Target: a linear thermal expansion coefficient at 300 K of 31.5 ×10⁻⁶/K (tolerance 1.0 ×10⁻⁶/K) among 11 crystals of three elements. I run PBEsol in Quantum ESPRESSO 7.5 on one candidate after another.

I collect the Debye temperature of each candidate from earlier calculations in the table below.

| candidate | structure | elastic Debye temperature (K) |
|---|---|---|
| KNa3I4 | Pm-3m | 150.6 |
| NaYSe2 | R-3m | 274.6 |
| CsCaF3 | cubic perovskite | 331.8 |
| LiAg3Br4 | Pm-3m | 167.4 |
| Ca2SeS | P4/mmm | 388.0 |
| Sr2RuH6 | Fm-3m | 398.8 |
| Be2TeS | P-4m2 | 442.7 |
| Pb4TeSe3 | Pm-3m | 198.0 |
| Hf3TiN4 | P4/mmm | 563.2 |
| ScAl2N3 | I-4m2 | 671.3 |
| HfAlAu2 | Heusler | 174.0 |

For crystals of three elements, earlier results suggest that the linear thermal expansion coefficient at 300 K is mostly smaller where the Debye temperature is higher. I pick candidates on that basis.

1. For CsCaF3, the first candidate, the linear thermal expansion coefficient at 300 K is 17.1 ×10⁻⁶/K.
2. Since the value is too low, I pick KNa3I4, whose Debye temperature is lower at 150.6 K. Result: 46.1 ×10⁻⁶/K.
3. The linear estimate from the last two results is a Debye temperature of roughly 241.8 K. The closest remaining candidate is NaYSe2, at 274.6 K. Result: 18.5 ×10⁻⁶/K.
4. Taking the last two results as a straight line, the target lies at a Debye temperature near 216.2 K, so I calculate Pb4TeSe3 (198.0 K) next: 24.5 ×10⁻⁶/K.
5. Below target, so I go to LiAg3Br4, with a lower Debye temperature of 167.4 K, and get 31.1 ×10⁻⁶/K.

This is the crystal I was looking for, and the search ends after five runs.